**Biaxial strain in the (11-20) plane as a means of setting the volume per atom of Zr2HfCN2 (P3m1)**

This entry records the search for the biaxial strain in the (11-20) plane at which the volume per atom of Zr2HfCN2 (P3m1) reaches 11.640 Å³, within 0.020 Å³. Each run is a PET-OMAD-S calculation performed in UPET 0.3.1. Calculations are available only at the following settings: -3, -2, -1 and 0 %.

Starting at 0 %, the value obtained is 11.957 Å³.

So far the result is too high. It is known that stretching a crystal usually gives it more volume. The search therefore moves to −1 %, which yields 11.796 Å³.

A linear estimate based on the last two results places the target near −2.0 %. The closest setting that can be used is −2 %, and it yields 11.638 Å³.

This value meets the target of 11.640 Å³ within the tolerance, which concludes the search.